Search log for AlGaBP3 (C222_1): which shear strain between [010] and [001] gives a minimum direct gap of 1.267 eV, with a tolerance of 0.006 eV? Each point is a PBE calculation in VASP 6.6.1. Runs can be done at 0, +1.5, +3 and +4.5 % only.

At 0 %, the first calculation returns 1.395 eV. With the starting run at the edge of the range and its value too high, all remaining candidates lie on one side. Result for +1.5 %: 1.380 eV. Not far enough yet. Continuing to +4.5 % yields 1.269 eV. This meets the tolerance. Search finished.